# Searching among crystals that contain selenium for a prescribed band gap

Which of 9 crystals that contain selenium has a band gap of 1.71 eV, within 0.06 eV? Calculations with HSE06+D3 in VASP answer this, one candidate at a time.

The mean nearest-neighbour distance of each candidate is already known from earlier calculations and is listed in the following table.

```
candidate         mean nearest-neighbour distance (Å)
Bi2Te2Se (R-3m)                                3.0399
Sb2Te2Se (P-1)                                 2.9060
HfSe2 (R-3m)                                   2.6601
Sc3SbTe4Se2 (Pm)                               2.7840
ZrSn3Se8 (P2/m)                                2.6860
Al2TeSe (P3m1)                                 2.5423
Ga2SeS (Cm)                                    2.3815
InSe (P-6m2)                                   2.6396
GeSeS (Pc)                                     2.2674
```

Earlier results for crystals that contain selenium show that those with a larger mean nearest-neighbour distance mostly have a smaller band gap. This guides the choice among the candidates.

For the first candidate, ZrSn3Se8, the band gap is found to be 0.81 eV. The value is below the target, and the next candidate is therefore Ga2SeS, whose mean nearest-neighbour distance of 2.3815 Å is smaller. Its result is 2.07 eV. A straight line through the last two results puts the target at a mean nearest-neighbour distance of about 2.4685 Å. Of the candidates left, Al2TeSe comes nearest, with 2.5423 Å, and it gives 1.83 eV. On a linear estimate from the last two results, the target corresponds to a mean nearest-neighbour distance of roughly 2.6227 Å. The closest remaining candidate is InSe, at 2.6396 Å, which yields 1.22 eV. With the value of 1.83 eV for Al2TeSe as the nearest result, the search has reached its end. What has been computed so far, read together with the rule that shaped the search, requires a mean nearest-neighbour distance between 2.5423 Å and 2.6396 Å. Among the candidates still untried, none has a mean nearest-neighbour distance in that range.